We look for the biaxial strain in the (100) plane that brings the band gap of TaVMoO8 (Cm) to 1.266 eV within 0.009 eV, calculating with r2SCAN in GPAW. Within this protocol, a run can be made at each of -4.5, -3, -1.5 and 0 %, and at no setting outside this list.

Run 1 is made at −4.5 %. It gives 1.130 eV.

The starting setting was the most extreme one available, and the value it produced was too low. It follows that the answer must lie among the settings on one side only. The next step therefore takes −1.5 %, with the result 1.294 eV.

The target is enclosed by the runs at −4.5 % and −1.5 %. A run at −3 %, inside that range, gives 1.261 eV.

The deviation from the target is now within the tolerance. The search therefore ends after three runs.